**Tuning the density of YTe (WC type) by biaxial strain in the (0001) plane**

At which biaxial strain in the (0001) plane does YTe (WC type) have a density of 5.917 g/cm³? Tolerance 0.010 g/cm³. Runs use PBE in VASP 6.6.1. The available settings are 0, +0.75, +1.5 and +2.25 %. Nothing in between can be run.

Initial setting 0 %. Got 6.074 g/cm³. The result is too high. From physics, stretching a crystal usually lowers its density. So the search goes to +0.75 %. It gives 6.013 g/cm³.

By a straight line through the last two points, the target lies at about +1.93 %. The run at +2.25 %, the closest setting available, gives 5.894 g/cm³. Target lies between the results at +0.75 % and +2.25 %. Next: +1.5 %, in between. It gives 5.953 g/cm³. Target 5.917 g/cm³ sits between +1.5 % and +2.25 %. No available setting in between. Neither result is within the tolerance. Closest: +2.25 %, 5.894 g/cm³. Straight-line estimate for the target: about +1.96 %.